Which of 10 crystals that contain copper has a longitudinal speed of sound of 4.74 km/s, within 0.06 km/s? The longitudinal speed of sound is calculated for one candidate at a time, with PET-OMat-S in UPET 0.3.1. The table below shows the volume per atom for each candidate. The values come from earlier calculations.

| candidate | structure | volume per atom (Å³) |
|---|---|---|
| NiCu4 | R-3m | 11.526 |
| Ta2CoCuSn2 | P3m1 | 17.087 |
| Al3Cu3Ru4 | Cm | 13.293 |
| AlCuAg2 | P3m1 | 15.796 |
| Cu7Au | Fm-3m | 12.669 |
| CdCu3O4 | P3m1 | 12.810 |
| CuAgSnBi | P3m1 | 23.153 |
| CrCuTe2 | P4/mmm | 22.062 |
| Cu3AsSe3S | R3m | 21.209 |
| VCu3Se3S | R3m | 21.569 |

We choose candidates using a trend in earlier results for crystals that contain copper. In these, the longitudinal speed of sound is mostly lower when the volume per atom is larger.

For Cu3AsSe3S, the first candidate, the calculated longitudinal speed of sound is 4.13 km/s. This is under the target. Next is AlCuAg2, with a smaller volume per atom of 15.796 Å³. The result is 4.04 km/s. This goes against the rule of thumb. AlCuAg2 moved the result away from the target, so other factors besides the volume per atom matter. The search continues. Since the value is too low, we move to a smaller volume per atom. The candidate is NiCu4 (11.526 Å³), which gives 5.11 km/s. By a linear estimate, the target needs a volume per atom of about 13.003 Å³. Among the remaining crystals, CdCu3O4 is closest at 12.810 Å³. Its result is 4.72 km/s. The result is close enough to the target of 4.74 km/s. This crystal is the answer, found after four runs.